Target mean nearest-neighbour distance for Zn7HgSe4S4 (Pm) and the biaxial strain in the (001) plane that yields it

The mean nearest-neighbour distance of Zn7HgSe4S4 (Pm) depends on the biaxial strain in the (001) plane. Which biaxial strain in the (001) plane gives 2.394 Å, within 0.001 Å? PET-MAD-S 1.6 calculations in UPET are used to find out. Runs are available only at -1, 0, +1 and +2 %.

At +1 %, the first run gives 2.392 Å. The value so far is too low. Since stretching a crystal usually moves its atoms apart, the next setting is +2 %. It gives 2.399 Å. The search ends without a match. +1 % and +2 % are neighbours, and 2.394 Å falls between their results. Neither is close enough. Closest: +1 % at 2.392 Å. Linear interpolation puts the target near +1.3 %.